To find which of 12 crystals that contain indium came to a Young's modulus of 109.07 GPa, within 8.00 GPa, candidates were calculated singly in the unnamed plane-wave code with PBEsol. Earlier calculations had given the formation energy for each candidate, listed in the table below.

```
candidate      structure  formation energy (eV/atom)
Al3InBAs5            R3m                      -0.136
Al2In3P5           I-4m2                      -0.341
YSc2In2N5            P-1                      -1.080
Al5InAsN5           P3m1                      -0.882
Y3ScGa4In4N12       P3m1                      -0.555
Al5InSb6            Pmm2                      -0.108
Y3Sc2InN6           C2/m                      -1.520
GaInO3          P6_3/mmc                      -1.793
NbInO4             I-4m2                      -2.232
Sc2GaIn2N5           R3m                      -0.758
Ga2InP3            I-4m2                      -0.320
Sc4AlGaIn4N10         Pm                      -0.840
```

The choice of candidates followed earlier results for crystals that contain indium, in which a higher formation energy mostly came with a lower Young's modulus. The calculation for Y3ScGa4In4N12, the starting candidate, gave 173.20 GPa. To bring the value down, Al5InSb6 was calculated next, its formation energy being -0.108 eV/atom and thus higher. The result was 70.22 GPa. From the last two results, a straight line gave a formation energy of about -0.277 eV/atom for the target. Ga2InP3, at -0.320 eV/atom, was the nearest remaining crystal and gave 110.92 GPa. The crystal therefore met the requirement, and the search stopped here.